**Setting the transverse strain of HfAl (WC type) by adjusting the strain along [1-100] under uniaxial stress**

Which strain along [1-100] under uniaxial stress brings the transverse strain of HfAl (WC type) to −0.38 %, within 0.08 %? PBEsol calculations in VASP give the answer. We can run at -2, -1, +1 and +2 % only.

At −2 %, the first run gives 0.83 %. The current result is too high. This points to −1 %, because a crystal that is stretched in one direction usually shrinks across it, and the run at −1 % gives 0.42 %. From the last two runs, a straight line points to about +1.0 %. Running at the nearest setting, +1 %, gives −0.37 %. With this result inside the tolerance, the search is complete.

All runs described above, in the order they were made:

```
strain (%),transverse strain (%)
-2,0.83
-1,0.42
1,-0.37
```